Selection of crystals that contain gallium by minimum optical phonon frequency

Calculations with PBEsol in Quantum ESPRESSO are used to search 9 crystals that contain gallium for a minimum optical phonon frequency of 137.9 cm⁻¹, within 5.0 cm⁻¹. One candidate is calculated at a time.

The following table summarises the volume per atom of the candidates, taken from earlier calculations.

| candidate | volume per atom (Å³) |
|---|---|
| GaBSb2 (P-4m2) | 22.74 |
| Al2GaBN4 (I-42m) | 9.36 |
| AlGaAsP (Pmm2) | 21.49 |
| GaNi3 (Cu3Au type) | 10.98 |
| Ti2GaCu (P4/mmm) | 14.38 |
| GaInAsP (P-4m2) | 23.94 |
| GaIn3N4 (P-43m) | 14.32 |
| GaIn2Sb2P (I-4m2) | 29.37 |
| GaRh (P2_13) | 13.84 |

Among crystals that contain gallium, a larger volume per atom has in earlier results mostly gone with a lower minimum optical phonon frequency. The choice of candidates is guided accordingly.

A first calculation, for GaNi3, gives 181.9 cm⁻¹. To lower the result, the next crystal has a larger volume per atom: Ti2GaCu, at 14.38 Å³. Its calculation gives 138.3 cm⁻¹. The crystal sought has thus been found after two runs.